Using GPAW with PBE, we determine the pressure at which the change in volume per atom of Ga2SbAs (R3m) comes to -4.04 %, allowing a tolerance of 0.50 %. Runs are limited to 1.5, 3, 4.5 and 6 GPa, and no intermediate settings are available.

At 6 GPa, the starting point, the result is -8.80 %.

At the extreme setting used first, the value was too low. Settings on one side are therefore the only ones left, and 3 GPa was tried next. It gave -4.95 %.

The direction was correct, but the step was not large enough, so a run at 1.5 GPa follows. It yields -2.65 %.

None of the available settings gives a result within the tolerance of the target value. The target, -4.04 %, lies between the results for 1.5 GPa and 3 GPa, which are adjacent settings. The closest result is -4.95 %, for 3 GPa, and a straight line between the two results meets the target at about 2.4 GPa.